**Finding a target band gap among crystals that contain rubidium**

The task is to find, among 11 crystals that contain rubidium, a crystal with a band gap of 0.946 eV, within 0.080 eV. Candidates are calculated one after another with PBEsol in FLEUR. The crystal structures had been relaxed with r2SCAN before these calculations.

Each candidate's mean atomic mass is available beforehand and is shown in the table.

```json
[
  {"candidate": "Cs2Rb2Au7Sn2", "structure": "R3m", "mean atomic mass (u)": 157.92},
  {"candidate": "Rb2TiCl6", "structure": "Fm-3m", "mean atomic mass (u)": 47.94},
  {"candidate": "Rb12IBr10Cl", "structure": "C2/m", "mean atomic mass (u)": 82.79},
  {"candidate": "Rb3NaH4", "structure": "C2", "mean atomic mass (u)": 35.43},
  {"candidate": "RbPbBr3", "structure": "cubic perovskite", "mean atomic mass (u)": 106.48},
  {"candidate": "Rb2TeCl6", "structure": "Fm-3m", "mean atomic mass (u)": 56.80},
  {"candidate": "Rb2Pt3Se4", "structure": "Fmmm", "mean atomic mass (u)": 119.12},
  {"candidate": "Rb2AgSbBr6", "structure": "Fm-3m", "mean atomic mass (u)": 88.00},
  {"candidate": "Rb2SnCl6", "structure": "Fm-3m", "mean atomic mass (u)": 55.82},
  {"candidate": "Rb2Se", "structure": "antifluorite", "mean atomic mass (u)": 83.30},
  {"candidate": "Rb2Te", "structure": "antifluorite", "mean atomic mass (u)": 99.51}
]
```

Since earlier results for crystals that contain rubidium show that a higher mean atomic mass mostly comes with a smaller band gap, the candidates are chosen with this in mind.

The calculation for Rb2SnCl6, the first candidate, yields 2.471 eV. Since the value lies above the target, RbPbBr3 follows, with its higher mean atomic mass of 106.48 u. It yields 1.560 eV. The value is above the target, which points to a higher mean atomic mass. Accordingly, Rb2Pt3Se4 (mean atomic mass 119.12 u) is calculated and gives 0.968 eV. The result falls within the tolerance, and the search among the crystals stops here after three runs.